# Selecting from crystals of two elements by mean nearest-neighbour distance

Using VASP 6.6.1 with SCAN+rVV10, candidates from 13 crystals of two elements are calculated one by one until one has a mean nearest-neighbour distance of 2.6774 Å within 0.0300 Å.

Known values of mean atomic mass for the candidates are as follows.

| candidate | structure | mean atomic mass (u) |
|---|---|---|
| ZrO2 | P4_2/mnm | 41.1 |
| CoGe2 | fluorite | 68.1 |
| PtRu | P4/mmm | 148.1 |
| Te2C | Cmce | 89.1 |
| VSi2 | P6_422 | 35.7 |
| SiTe2 | I-42d | 94.4 |
| CuO | P4_2/mmc | 39.8 |
| Rh2Ru | Immm | 102.3 |
| FeSe | rock salt | 67.4 |
| InN | zinc blende | 64.4 |
| Al2Co | antifluorite | 37.6 |
| Sb2Te5 | C2/m | 125.9 |
| PbO2 | Pbcn | 79.7 |

Among crystals of two elements, earlier results show that a higher mean atomic mass mostly goes with a larger mean nearest-neighbour distance, and the choice follows this. The first candidate is Al2Co, and its mean nearest-neighbour distance comes out as 2.4140 Å. That is too low, so a crystal with a higher mean atomic mass is next: FeSe, whose mean atomic mass is 67.4 u. It gives 2.6010 Å. Linear estimate: a mean atomic mass near 79.6 u. The closest remaining candidate is PbO2 at 79.7 u, which yields 2.1311 Å. The result for PbO2 moved away from the target, against the rule of thumb, so mean atomic mass is not all that counts. The search goes on. Since the result falls short of the target, PtRu follows, with a higher mean atomic mass of 148.1 u, and yields 2.6841 Å. That matches the target of 2.6774 Å, so this is the crystal the search was looking for. Total: four runs.